Goal: a mean nearest-neighbour distance of 2.6084 Å, within 0.0400 Å, among 13 crystals that contain bismuth. Method: r2SCAN+rVV10 in the unnamed code, applied to one candidate after another.

The candidates and their known mean atomic mass:

```
candidate     structure  mean atomic mass (u)
ScFe2BiO6            R3                  46.2
Bi4Te3S3           C2/m                 131.5
PbBiAsI2          P-6m2                 149.0
GeBi2Te4           R-3m                 143.0
TaPb2BiO6        P4/mmm                  90.0
NbPb2BiO6          Amm2                  81.2
Sr2Ti2Bi2OF2     I4/mmm                  82.5
Ba2TaBiO6          Amm2                  76.1
BiTe              P-3m1                 168.3
Ge2Bi2Te4Se          Cm                 128.1
AlInBiP             R3m                  95.4
Ca4Bi2O          I4/mmm                  84.9
ZrTiCo2Bi2        P-4m2                 112.5
```

The trend holds within crystals that contain bismuth. Earlier results link a higher mean atomic mass to a larger mean nearest-neighbour distance in most cases. So the mean atomic mass guides the choice.

First candidate: Sr2Ti2Bi2OF2, with a mean nearest-neighbour distance of 2.4336 Å. We are below the target. We pick a crystal with a higher mean atomic mass. That is AlInBiP, with 95.4 u, and it gives 2.5038 Å. Linear estimate from the last two results: mean atomic mass about 114.6 u. Closest remaining candidate ZrTiCo2Bi2 (112.5 u) gives 2.6210 Å. That crystal meets the target of 2.6084 Å. The search ends after three runs.